The biaxial strain in the (001) plane at which the mean nearest-neighbour distance of Ba2PdO3 (Immm) attains 2.2368 Å, within 0.0009 Å, was located by means of PBEsol calculations in GPAW 26.7.0. Runs are available at -1.5, 0, +1.5 and +3 % and at no other settings.

The first calculation, at +3 %, gave 2.2293 Å.
An extreme setting was used for the first run, and its value fell short of the target. The remaining candidates therefore all lay to one side of it. Moving to 0 % gave 2.2435 Å.
The last two results, joined by a straight line, point to about +1.4 %. A calculation at the nearest available setting, +1.5 %, gave 2.2367 Å.
With this value inside the tolerance, the search was concluded.